### Finding the pressure at which Mg3SiO (Pm-3m) reaches a given density

We seek the pressure at which Mg3SiO (Pm-3m) has a density of 2.66 g/cm³. A deviation of 0.01 g/cm³ is accepted. The density is calculated with PBE, using the unnamed plane-wave code. Calculations are available only at the following settings: -2, -1, 0, 0.3, 0.7, 3 and 5 GPa.

The search starts at 0.7 GPa, which gives 2.60 g/cm³.

The current value is too low. We recall that pressure raises the density. This points to 5 GPa as the next setting, and the calculation gives 2.73 g/cm³.

A straight line through the last two runs reaches the target at about 2.68 GPa. The nearest available setting is 3 GPa. It gives 2.67 g/cm³.

The result is close enough to 2.66 g/cm³. The search is complete after three runs.